## Search for the strain along [001] under uniaxial stress that gives Ni3IrSi2Ge2 (Pm) the wanted transverse strain

Here the question is at what strain along [001] under uniaxial stress the transverse strain of Ni3IrSi2Ge2 (Pm) comes to -0.829 % within 0.080 %, and it is answered by PET-OMat-S calculations run in UPET 0.3.1. At -2.4, -1.2, +1.2 and +2.4 %, and at no other setting, runs could be performed.

At -2.4 %, the initial value is 0.867 %.

So far the result is too high, and a crystal that is stretched in one direction usually shrinks across it. The search therefore moves to +1.2 %, where the value is -0.411 %.

From a straight line through the two most recent results, the target should be met at roughly +2.4 %. At +2.4 %, the nearest available setting, the result is -0.821 %.

With this value inside the tolerance, the search is complete.